Crystals that contain scandium: a search on effective electron mass

There are 12 crystals that contain scandium to choose from. We want one whose effective electron mass is 0.434 mₑ, to within 0.050 mₑ. The effective electron mass is calculated for each candidate in turn, with VASP at the RPBE level. Before these calculations, all structures had been relaxed with PBEsol. The table below shows the band gap for each candidate. These values come from earlier calculations.

\begin{tabular}{lrr}
\hline
candidate & structure & band gap (eV) \\
\hline
YSc2Al2N5 & R-3m & 0.5 \\
Sc5InN6 & C2/m & 0.7 \\
YScHf2O7 & C2 & 4.8 \\
LaScHf2O7 & C2 & 4.4 \\
ScHf2AlO7 & C2 & 4.2 \\
Sc5GaN6 & C2/m & 0.4 \\
LaYSc2O6 & R3 & 4.2 \\
ScTaO4 & I4\_1md & 3.3 \\
Sc2Ge2Te5 & P-3m1 & 0.6 \\
YSc2Ga2N5 & R-3m & 1.0 \\
ScAlIn2O6 & R3 & 2.8 \\
YSc2In2N5 & R-3m & 1.4 \\
\hline
\end{tabular}

Earlier results for crystals that contain scandium show a trend. Those with a larger band gap mostly have a larger effective electron mass. We use this to guide the choice.

For LaScHf2O7, the first candidate, we get 0.565 mₑ. Above target. The next choice is ScHf2AlO7, with a smaller band gap of 4.2 eV. Its result is 2.101 mₑ. The rule of thumb fails for ScHf2AlO7. Its result moved away from the target, so the band gap is not the whole story. Since the value is too high, we look for a smaller band gap. Sc5GaN6 has 0.4 eV. It gives 0.275 mₑ. A linear estimate from the last two points suggests a band gap near 0.7 eV. The closest remaining crystal is Sc5InN6, at 0.7 eV. The result is 0.415 mₑ. This crystal matches the target within the tolerance. The search is done.